Our question concerns SiGe5N8 (R-3m): for which strain along [1-100] under uniaxial stress is its volume per atom equal to 9.35 Å³, within a tolerance of 0.01 Å³? We answer it by calculation, using CP2K 2026.2 with LDA. It should be kept in mind that runs are possible at -3.6, -2.4, -1.2 and 0 % and at no other settings.

Our starting point is −1.2 %, which gives 9.28 Å³.

The current value is too low. From physics we expect the following: stretching a crystal usually gives it more volume. Following this, we continue with 0 % and obtain 9.35 Å³. Since this value is close enough to the target of 9.35 Å³, the search is complete. It took two runs.